Tuning the density of FeNi (R-3m) by biaxial strain in the (0001) plane

Which biaxial strain in the (0001) plane gives FeNi (R-3m) a density of 8.40 g/cm³? The tolerance is 0.02 g/cm³. Runs with PBE in VASP settle this. Runs are available only at the following settings: -1.6, -0.8, 0, +0.8 and +1.6 %.

The first run, at −1.6 %, gives 8.60 g/cm³. The result up to now is too high. The relevant fact is that stretching a crystal usually lowers its density. This points toward 0 %. At 0 % the value is 8.40 g/cm³. This lies within the tolerance, and the search ends.